Using GPAW with PBEsol, the surface energy is calculated for one candidate at a time, to find which of 11 films with (10-10) faces has a value of 3.282 J/m², within 0.100 J/m².

The following table shows the mean nearest-neighbour distance of the candidates, which is known from earlier calculations.

```
candidate       crystal structure    film  mean nearest-neighbour distance (Å)
CoPdSn2(10-10)              P-3m1   3.4 Å                               2.5156
SiC(10-10)              NiAs type  12.4 Å                               2.0002
NiTe(10-10)             NiAs type  13.8 Å                               2.5745
TaC(10-10)                 P6_3mc   8.8 Å                               2.0333
CdS(10-10)               wurtzite  14.3 Å                               2.4777
Sc2In(10-10)             P6_3/mmc   4.3 Å                               2.9147
LiNbS2(10-10)            P6_3/mmc  14.4 Å                               2.4587
TaVC2(10-10)                 R-3m   5.3 Å                               1.9643
AlCo(10-10)                  R-3m   4.6 Å                               2.3613
MgTe(10-10)              wurtzite  11.9 Å                               2.7382
RbZnBr3(10-10)           P6_3/mmc  19.1 Å                               2.7882
```

For films with (10-10) faces, previous calculations suggest that a larger mean nearest-neighbour distance usually goes together with a smaller value of the surface energy. The search made use of this trend.

TaC(10-10) is calculated first, with a result of 2.195 J/m². This is too low, so the next candidate has a smaller mean nearest-neighbour distance: TaVC2(10-10), with 1.9643 Å. It gives 3.638 J/m². A straight line through the two latest results points to a mean nearest-neighbour distance near 1.9813 Å. The remaining candidate closest to this is SiC(10-10) (2.0002 Å). The calculation yields 3.294 J/m². This result is close enough to the target of 3.282 J/m², so the search ends with this crystal after three runs.